We want to find, among 11 crystals of the CsCl type, one with a density of 10.5 g/cm³, give or take 0.3 g/cm³. Candidates are calculated one after another with PET-OMat-S in UPET.

The mean atomic mass of all candidates is already available, as shown in the following table.

```
candidate	mean atomic mass (u)
LiMn	31
LuCd	144
NbRu	97
LiIn	61
NiB	35
TaRu	141
CoAg	83
ScCd	79
NiPd	83
MnHg	128
InRu	108
```

Previous results for crystals of the CsCl type point to a trend: a higher mean atomic mass mostly comes with a higher density. The search follows this trend.

The search begins with TaRu, giving 14.7 g/cm³. This is above the target, so we move to a crystal with a lower mean atomic mass, namely NbRu (97 u), which gives 10.0 g/cm³. The last two results, taken on a straight line, reach the target at a mean atomic mass of approximately 102 u. The candidate closest to this value is InRu (108 u), for which the result is 10.6 g/cm³. The result meets the target of 10.5 g/cm³, so this is the crystal we wanted.